At what uniaxial strain along z does the shortest interatomic distance of InAs (zinc blende) reach 2.652 Å, to within 0.001 Å? We answer this with PBEsol calculations in the unnamed plane-wave code. Calculations are available only at -2.5, -1.5, -1, -0.5, 0, +1, +1.5, +2, +2.5 and +3 %, so the answer has to be one of these settings.

A first calculation at 0 % yields 2.636 Å. The value so far is too low. Since stretching a crystal usually moves its atoms apart, the next setting to try is +2.5 %, which gives 2.658 Å. Fitting a straight line to the last two runs puts the target at about +1.82 %. We take +2 %, as close as we can get, and find 2.654 Å. Between 0 % and +2 % the result must cross the target. At +1.5 %, within that interval, we obtain 2.649 Å. No available setting meets the tolerance. The neighbouring settings +1.5 % and +2 % bracket 2.652 Å, yet both miss it. +2 % comes closest, with 2.654 Å, and linear interpolation puts the target at roughly +1.80 %.